For Nb3W3C5 (Cm), the share of Nb replaced by Ta is varied until the volume per atom is within 0.010 Å³ of 11.402 Å³. All runs use r2SCAN in VASP 6.6.1. Calculations are available only at 0, 33.3, 66.7 and 100 %.

Run 1: 33.3 %, result 11.667 Å³. Too high. To find the direction, the next run is made at 66.7 %, giving 11.601 Å³. The last step moved in the right direction but not far enough. The next run, at 100 %, gives 11.400 Å³. That lies within the tolerance, so no further runs are made.